Finding the biaxial strain in the (001) plane at which GaIn2Se3 (C2/m) reaches a chosen band gap

The aim here is to find the biaxial strain in the (001) plane at which the band gap of GaIn2Se3 (C2/m) reaches 1.54 eV, within 0.01 eV. This is done with calculations using HSE06@PBE in GPAW 26.7.0. Before these calculations, the crystal structures were relaxed with PBE+D3(BJ), which is another method. It should be kept in mind that runs are possible only at -4.5, -3, -1.5 and 0 %.

The search starts at -4.5 %, where the result is 1.68 eV. Since the first result was too high and it came from the setting at the very end of the range, the search had to move in the only direction left. This led to -1.5 %, which gave 1.54 eV. This result is close enough to the target of 1.54 eV, and the search stops after two runs.